## Screening crystals of space group Amm2 for a target effective electron mass

To find a crystal among 13 crystals of space group Amm2 whose effective electron mass equals 0.344 mₑ within 0.030 mₑ, we calculated the effective electron mass candidate by candidate using PBE in GPAW.

The candidates and their band gap, taken from earlier calculations, are summarised in the following table.

```
candidate      band gap (eV)
SrZrO3                  3.45
Y4ZrHfO10               4.35
KLaHf2O6                3.55
Ta3NbO10                2.64
LaNbPb2O6               2.73
BaTiO3                  2.37
CaTiO3                  2.36
Ga3AlAs4                0.44
Zn3CdS4                 1.56
MgCd3Se4                0.90
SrTiO3                  2.03
Cs2Y2Cd2TeSe5           1.94
ZrHf2SnO8               2.98
```

Earlier results for crystals of space group Amm2 show that those with a larger band gap mostly also have a larger effective electron mass, and this trend guided the choice among the candidates.

We began with Cs2Y2Cd2TeSe5, for which the calculation yields 0.246 mₑ. As the value lies below the target, the search continued with BaTiO3, which has a larger band gap of 2.37 eV and gives 0.864 mₑ. Going by a linear estimate through the last two results, the target lies at a band gap near 2.01 eV. Among the remaining crystals, SrTiO3 is closest with 2.03 eV, and it gives 0.660 mₑ. The search does not yield a crystal with the desired properties. On the basis of the results already in hand and the rule that directed the choice of candidates, such a crystal would have a band gap from 1.94 eV to 2.03 eV, but none of the untried candidates lies in this range. The nearest approach to it came from Cs2Y2Cd2TeSe5, with 0.246 mₑ.